A target minimum direct gap among crystals of three elements

Which of 11 crystals of three elements has a minimum direct gap of 4.64 eV, within 0.20 eV? We compute the minimum direct gap one candidate at a time with LDA in FLEUR MaX-R8.1. These calculations use structures relaxed with PBE.

The known mean atomic mass of each candidate:

```
candidate	mean atomic mass (u)
ZrHfO4 (P-4m2)	55.62
Sc2AlN3 (I4/mmm)	26.49
CaMg2Bi2 (P-3m1)	101.33
K2SiF6 (Fm-3m)	24.47
CaSnO2 (R3m)	47.70
PbTiO3 (P4mm)	60.61
Ca2TeO (R-3m)	55.94
AlBN2 (P-4m2)	16.45
Zn3HgS4 (P3m1)	65.62
Na6BrCl5 (Cmmm)	32.92
ScAlO3 (R3c)	23.99
```

Following earlier results for crystals of three elements, in which a higher mean atomic mass mostly came with a smaller minimum direct gap, the choice is made accordingly.

1. The search begins with ZrHfO4, at 4.22 eV.
2. Too low. Next is CaSnO2, with the lower mean atomic mass of 47.70 u, giving 2.31 eV.
3. The result for CaSnO2 moved away from the target, against the rule of thumb, so the mean atomic mass is not all that counts. The search continues. Since the value is too low, we pick ScAlO3 with its lower mean atomic mass (23.99 u) and obtain 4.67 eV.

The result is within tolerance, so this is the crystal sought, and the search ends after three runs.